In search of the right share of Ga replaced by Al: the volume per atom of Ga3As2P (Imm2)

At which share of Ga replaced by Al does the volume per atom of Ga3As2P (Imm2) reach 22.779 Å³, within 0.009 Å³? Calculations with PET-OMat-S in UPET 0.3.1 are used to answer this question. Calculations are available only at the following settings: 0, 16.7, 66.7, 83.3 and 100 %.

The search begins at 16.7 %, where the result is 22.742 Å³. Because the value is below the target and its trend is not yet known, the next run is placed at 83.3 %. It gives 22.627 Å³. The change was in the wrong direction, and the next calculation is placed on the other side, at 0 %. The result is 22.783 Å³. That is close enough to the target of 22.779 Å³, so the search stops after three runs. Interpolation suggests that the precise value of 22.779 Å³ lies at around 1.6 %.

The following table summarises each of these runs in turn, from the first to the last.

| share replaced (%) | volume per atom (Å³) |
|---|---|
| 16.7 | 22.742 |
| 83.3 | 22.627 |
| 0 | 22.783 |